At which strain along [010] under uniaxial stress does the band gap of LaCuS2 (P2_1/c) reach 2.25 eV, within 0.01 eV? This is answered here by calculations with HSE06 in VASP. The crystal structures were relaxed beforehand with PBEsol, a different method from the one used for the values here. Calculations are available only at the following settings: -2, -1, 0, +1 and +2 %.

The search starts at 0 %, and the value there is 2.21 eV. Too low so far. A second point is needed to see the direction, and the run at -2 % gives 2.29 eV. Drawing a straight line through the last two points gives about -1.0 % for the target. The nearest setting we can use is -1 %. It gives 2.25 eV. That result is close enough to the target of 2.25 eV, and no further runs are needed.